**Finding the pressure that gives InSb (zinc blende) a set maximum zone-centre phonon frequency without LO shift**

Goal: a maximum zone-centre phonon frequency without LO shift of 203.5 cm⁻¹ ± 2.0 cm⁻¹ for InSb (zinc blende), by varying the pressure. Calculations: PET-OMat-S+D3(BJ), UPET. The search is restricted to the settings 0, 2, 4 and 8 GPa.

Start at 0 GPa, which gives 167.6 cm⁻¹. With the extreme setting the value is too low, which leaves settings on one side only. 4 GPa comes next and gives 188.7 cm⁻¹. A linear estimate puts the target at about 6.8 GPa, so 8 GPa is next and gives 203.6 cm⁻¹. This matches 203.5 cm⁻¹ within the tolerance. The search ends after three runs.